# Tuning the static permittivity of Li6BrClO2 (P4/mmm) by strain along [001] under uniaxial stress

This section determines the strain along [001] under uniaxial stress for which Li6BrClO2 (P4/mmm) has a static permittivity of 15.4, with a tolerance of 0.1. The calculations were done with VASP at the PBE level. Permitted settings for the runs: 0, +1.2, +2.4 and +3.6 %.

Run 1 at +3.6 % gives 16.9. The first run used a setting at one end of the range, and its result was too high. Only settings on one side of it remain, so +1.2 % is run next. It gives 15.4. This meets the target of 15.4 within the tolerance, and the search stops here.